## Finding the biaxial strain in the (0001) plane that gives Zn5Te3Se2 (R3m) a chosen minimum direct gap

At which biaxial strain in the (0001) plane does the minimum direct gap of Zn5Te3Se2 (R3m) reach 0.52 eV, within 0.01 eV? Calculations with PBEsol in Quantum ESPRESSO 7.5 answer this. The available settings are -3.6, -2.4, -1.2 and 0 %, and no others can be run.

Starting at 0 %, the calculation gives 0.55 eV. The result of the first run, taken at an end of the available settings, is too high. This leaves the settings on one side only. With −2.4 %, the calculation gives 0.48 eV.

A straight line through the last two runs reaches the target at about −1.0 %. The nearest available setting is −1.2 %, which gives 0.52 eV. That meets the target within the tolerance, so the search finishes with three runs.